# Search over uniaxial strain along z for a target volume per atom of Nb (bcc)

The aim was to find the uniaxial strain along z at which the volume per atom of Nb (bcc) reached 17.96 Å³, within 0.03 Å³. This was determined by calculations with r2SCAN in the unnamed code. Only the settings -3, -2.5, -2, -1.5, -1, -0.5 and 0 % were accessible to the calculations.

Starting at 0 %, the calculation gave a value of 18.04 Å³. The current value was too high, and because stretching a crystal usually gives it more volume, the search turned to the side this implied. At −0.5 % the result was 17.95 Å³. The value was within the tolerance, so the search concluded after two runs.